**AlN (wurtzite): minimum optical phonon frequency against biaxial strain in the (0001) plane**

We seek the biaxial strain in the (0001) plane at which AlN (wurtzite) has a minimum optical phonon frequency of 232.50 cm⁻¹, to within 0.50 cm⁻¹. The minimum optical phonon frequency is calculated with PBEsol using VASP. Consider only -0.75, 0, +0.75 and +1.5 %, since runs at any other setting are not possible here.

A first calculation at 0 % gives 235.50 cm⁻¹. The value is above the target, and a single point gives no direction. We therefore try -0.75 %, which gives 232.31 cm⁻¹. The result is within the tolerance of the target value, so no further run is needed. The search took two runs.